We want to find the biaxial strain in the (0001) plane at which MgZn2CdS4 (P3m1) has a mean nearest-neighbour distance of 2.371 Å, give or take 0.001 Å. To do so, we run calculations with PBEsol in VASP 6.6.1. The calculations can only be carried out at a fixed set of settings, namely -0.5, 0, +0.5 and +1 %.

The search opens at 0 %, with a result of 2.374 Å. With the current result too high, physics offers a clear hint: stretching a crystal usually moves its atoms apart. Following that hint, the search moves to −0.5 %, which gives 2.371 Å. The target of 2.371 Å has now been reached closely enough, and the search finishes after two runs.